**Dependence of the volume per atom of Pb3SeS2 (I4/mmm) on the biaxial strain in the (001) plane**

The question here is which biaxial strain in the (001) plane gives Pb3SeS2 (I4/mmm) a volume per atom of 28.5 Å³, within 0.1 Å³. It is answered by a series of PBE calculations in VASP. Calculations are available only at the settings 0, +0.8, +1.6 and +2.4 %.

At 0 %, the first calculation yields 28.1 Å³.

The value so far is too low. Since stretching a crystal usually gives it more volume, the next run used +0.8 %, which gave 28.5 Å³.

This meets the target of 28.5 Å³ within the tolerance, and the search concludes after two runs.